The aim is to find, among 12 crystals that contain lead, one with a mean nearest-neighbour distance of 2.78 Å, within 0.03 Å. Candidates are calculated one at a time with PBE in Quantum ESPRESSO 7.5.

Below, the known mean atomic mass is given for each candidate.

| candidate | structure | mean atomic mass (u) |
|---|---|---|
| ZnPb2SeS2 | P3m1 | 103.81 |
| PbAs2O6 | P-31m | 50.34 |
| SnPb3O | Pm-3m | 151.26 |
| Ba2TiPbO6 | P4mm | 62.57 |
| Ba2PbO4 | I4/mmm | 77.98 |
| SnPbSeO2 | P4/mmm | 87.38 |
| CaPbPI | Pmm2 | 101.29 |
| SiGe3Pb4C8 | I-4m2 | 73.18 |
| SrSn2PbO6 | P4/mmm | 62.82 |
| BaSn2PbO6 | Pmm2 | 67.79 |
| SrHfNbPbO6 | F-43m | 66.22 |
| TaPb2BiO6 | Fm-3m | 90.03 |

Guiding the choice here is a trend from earlier results for crystals that contain lead, in which a higher mean atomic mass mostly comes with a larger mean nearest-neighbour distance.

First, Ba2TiPbO6 is calculated, giving 2.16 Å. ZnPb2SeS2 follows, as its mean atomic mass of 103.81 u is higher and the last result was too low. The result is 2.73 Å. Since the result is too low, SnPb3O is chosen for its higher mean atomic mass (151.26 u). It gives 2.76 Å. The search is complete, since this crystal's result is within the tolerance.